This part searches for a value of the biaxial strain in the (001) plane that brings the band gap of KLaSn2O6 (P4/mmm) to 3.004 eV. Results within 0.020 eV count as a match. The method is HSE06, and the program is VASP. These calculations start from structures that had already been relaxed with r2SCAN. We were limited to runs at 0, +0.8, +1.6 and +2.4 %.

A first run is made at 0 %. It gives 3.147 eV. A value above the target at the end of the range leaves only one direction open. The run with +0.8 % comes next and gives 3.009 eV. This result is within the tolerance of the target. The search ends here.